The band gap of SnBiSbTe4 (single layer) is to be brought to 0.47 eV, within 0.01 eV, by a suitable choice of strain along the line at right angles to a shortest lattice vector under uniaxial stress. The calculations use LDA in CP2K 2026.2. The calculations start from structures that had been relaxed beforehand with PBE. Only the settings 0, +1, +2 and +3 % are available for runs.

At 0 %, the first run yields 0.66 eV. The search began at the edge of the available settings, where the result came out too high. This leaves one direction open, and the run with +2 % gives 0.54 eV. Drawing a straight line through the two latest points puts the target at roughly +3.2 %. At +3 %, the nearest available setting, the result is 0.46 eV. This meets the target of 0.47 eV within the tolerance, and no further runs are needed.

The following table records each of these runs in sequence, from the first to the last.

| strain (%) | band gap (eV) |
|---|---|
| 0 | 0.66 |
| 2 | 0.54 |
| 3 | 0.46 |